The task is to find the biaxial strain in its plane at which the electron affinity of TiSn2S6 (single layer) reaches 5.987 eV, within 0.007 eV. This is determined by calculations with LDA in CP2K 2026.2. Calculations are available only at the following settings: -1.5, -0.75, 0, +0.75 and +1.5 %.

A first calculation at 0 % yields 6.028 eV. The result exceeds the target. A second run at -0.75 %, needed to establish the direction, yields 5.989 eV. The result is within the tolerance, so no further runs are needed. Total: two runs.